A target volume per atom among crystals that contain bismuth

Among 10 crystals that contain bismuth, we look for one whose volume per atom is 14.2 Å³, to within 0.6 Å³. Each candidate is calculated in turn with PBEsol, using the unnamed code. Before any calculation, we have the mean atomic mass of each candidate, as listed below.

\begin{tabular}{lrr}
\hline
candidate & structure & mean atomic mass (u) \\
\hline
YSc3Pt4Bi4 & P-43m & 153.33 \\
AuBi4 & Ccce & 206.58 \\
ZnSnBiP & I2\_12\_12\_1 & 106.01 \\
In4Ag3Bi & Pm & 123.98 \\
Bi4Se3 & R-3m & 153.26 \\
ErBi2ClO4 & P4/mmm & 85.58 \\
LuAl2BiO6 & P4/mmm & 53.39 \\
BaSrBiCl & P4/mmm & 117.34 \\
LaBiO4 & C2/c & 68.65 \\
BiSbAsPO8 & Pm & 47.05 \\
\hline
\end{tabular}

For crystals that contain bismuth, previous results indicate that the mean atomic mass and the volume per atom tend to rise together, those with a higher mean atomic mass mostly having a larger volume per atom. We use this to pick candidates. The search starts with ErBi2ClO4. Its volume per atom is 16.2 Å³. The result lies above the target. We therefore turn to a crystal with a lower mean atomic mass, namely LaBiO4 (68.65 u), and obtain 14.7 Å³. The result meets the target of 14.2 Å³ within the tolerance, and this crystal is the one sought.